Which of 10 crystals with the cubic perovskite structure has a Young's modulus of 167 GPa, within 8 GPa? We calculate Young's modulus for one candidate at a time, at the MACE-MPA-0 level with MACE. From earlier calculations, the volume per atom of every candidate is already known and is given in the following table.

```
candidate	volume per atom (Å³)
RbAsO3	12.12
ZrGeO3	14.35
CsSnCl3	35.62
CaTiO3	11.76
InPbO3	14.89
HfPbO3	14.38
TaPbO3	13.73
CsSbO3	14.70
CsHgCl3	31.60
AlSbO3	10.92
```

For crystals with the cubic perovskite structure, earlier results show that a larger volume per atom mostly goes with a lower Young's modulus. This trend guides the choice of the next candidate.

The first candidate, RbAsO3, gives a Young's modulus of 204 GPa. A larger volume per atom is needed, and InPbO3 (14.89 Å³) is calculated next, returning 96 GPa. Next comes TaPbO3, whose volume per atom of 13.73 Å³ is closest to the linear estimate of 13.07 Å³. Its result is 164 GPa. This crystal is the one sought, and the search ends after three runs.